For Te2C (P4_2/mnm), the minimum direct gap should reach 1.950 eV, give or take 0.030 eV. The setting varied is the pressure, and each run uses HSE06+D3 in VASP. Runs are available only at the following settings: 0, 0.5, 1, 1.5 and 2 GPa.

Starting at 0 GPa, the calculation gives 2.354 eV. A first run at the edge of the range gave too high a value. There is nothing further out to try, so the search moves inward to 1 GPa, which yields 1.969 eV. This result is close enough to the target of 1.950 eV, and the search stops after two runs.